Using MACE with MACE-MPA-0, we search for the biaxial strain in the (010) plane at which the volume per atom of Zn2As2O7 (C2/m) equals 12.84 Å³, allowing 0.03 Å³. Runs can be performed at -2.4, -1.2, 0, +1.2 and +2.4 %, but not at any intermediate setting.

The first calculation, at 0 %, yields 12.55 Å³. Because stretching a crystal usually gives it more volume, a value that is too low points toward +1.2 %. That run gives 12.69 Å³. A straight line through the last two runs reaches the target at about +2.5 %. The nearest available setting, +2.4 %, gives 12.84 Å³. The result falls within the tolerance, and no further runs are needed.